At which pressure does HgO (C2/c) reach a lattice parameter a of 6.2229 Å, within 0.0100 Å? We answer this with PET-OMat-S+D3(BJ) calculations in UPET. The available settings are 0, 1.5, 3, 4.5 and 6 GPa, and runs are limited to these.

A first run at 0 GPa returns 6.4057 Å.

It is known that pressure usually shortens the lattice parameters. As the current value is too high, the search moves to 1.5 GPa and obtains 6.2968 Å.

Linearly, the last two runs point to about 2.5 GPa. Running at 3 GPa, the nearest available, yields 6.2292 Å.

That is close enough to the target of 6.2229 Å, and the search stops here.